Of 12 crystals that contain tellurium, which reaches a density of 5.77 g/cm³, within 0.20 g/cm³? Calculations with r2SCAN+rVV10 in VASP 6.6.1 answer this, one candidate at a time.

The candidates and their known mean atomic mass are as follows.

\begin{tabular}{lr}
\hline
candidate & mean atomic mass (u) \\
\hline
Cd2TeS (P-4m2) & 96 \\
Ge2Sb4Te5Se3 (Cm) & 108 \\
ScSbTeSe2 (R3m) & 90 \\
PtTeSe (P-3m1) & 134 \\
TiTeSe (P-3m1) & 85 \\
Ge4TeSe3 (Pm) & 82 \\
ScBiTeSe2 (R3m) & 108 \\
ScGe2SbTe5 (R3m) & 106 \\
WTeSe (R3m) & 130 \\
Ga2TeS2 (I4\_1md) & 66 \\
Sc2GeTe4 (R3m) & 96 \\
ScAsTeSe2 (R3m) & 81 \\
\hline
\end{tabular}

Among crystals that contain tellurium, those with a higher mean atomic mass have mostly had a higher density in earlier results, and the search uses this.

Starting with Ga2TeS2 gives a density of 4.35 g/cm³.

The value lies below the target, so TiTeSe is chosen for its higher mean atomic mass, 85 u. It yields 5.64 g/cm³.

The result is within the tolerance. This crystal is the one sought, found after two runs.